Which of the crystals with the cubic perovskite structure that contain oxygen has the wanted minimum direct gap

Here is a search problem. Which of these 10 crystals with the cubic perovskite structure that contain oxygen has a minimum direct gap of 2.343 eV to within 0.080 eV? We answer it with SIESTA at the vdW-DF-C09 level, one candidate after another. The table below lists the formation energy of each candidate, known from earlier calculations.

| candidate | formation energy (eV/atom) |
|---|---|
| LuGaO3 | -2.659 |
| PbTiO3 | -2.603 |
| SrHfO3 | -3.674 |
| SrSnO3 | -2.393 |
| LaGaO3 | -3.017 |
| PbZrO3 | -2.701 |
| SrZrO3 | -3.595 |
| SnPbO3 | -1.475 |
| YGaO3 | -2.823 |
| HfPbO3 | -2.774 |

This trend holds for crystals with the cubic perovskite structure that contain oxygen in earlier results: a higher formation energy mostly comes with a smaller minimum direct gap. It helps us decide which candidate to try.

1. Our first calculation is for SrZrO3, and it gives a minimum direct gap of 3.541 eV.
2. Too high a result points to a higher formation energy, and YGaO3, at -2.823 eV/atom, is calculated next, yielding 3.410 eV.
3. That's above the target. Next is SrSnO3, whose formation energy is higher at -2.393 eV/atom, and it gives 1.536 eV.
4. A linear estimate from the last two results suggests a formation energy of roughly -2.578 eV/atom. We take PbTiO3, whose formation energy of -2.603 eV/atom is nearest, and get 1.659 eV.
5. Being below the target, the result points to a lower formation energy. For PbZrO3 (formation energy -2.701 eV/atom), the calculation gave 2.369 eV.

This crystal meets the target, and we have found it after five runs.